At which biaxial strain in the (0001) plane does the minimum direct gap of MoTeSe (P-6m2) reach 0.730 eV, within 0.020 eV? We answer this with PBEsol calculations in GPAW. The structures themselves were relaxed with rev-vdW-DF2, not with the method used for the values. Only the settings -2.4, -1.2, 0, +1.2 and +2.4 % are available for runs.

A first run at 0 % gives 0.601 eV. We are too low, and a single run says nothing about the direction. So we also run at -2.4 %, which gives 0.864 eV. A straight line through the last two runs reaches the target at about -1.2 %. The nearest available setting is -1.2 %, which gives 0.729 eV. That is close enough to 0.730 eV, so we stop.

For reference, the table gives every run in the order in which it was done.

| strain (%) | minimum direct gap (eV) |
|---|---|
| 0 | 0.601 |
| -2.4 | 0.864 |
| -1.2 | 0.729 |